The aim is to find the share of As replaced by P at which GaAs (zinc blende) attains a longitudinal speed of sound of 5.29 km/s, to within 0.03 km/s. Calculations with PBE+D3 in SIESTA provide the answer. Runs are available at 0, 25, 50, 75 and 100 % and at no other settings.

The search starts at 0 %, where the result is 4.92 km/s. Because the opening run already sits at the end of the range and falls short of the target, the search can only continue in one direction. The next run uses 50 % and yields 5.31 km/s. This meets the target of 5.29 km/s within the tolerance, so no further runs are needed.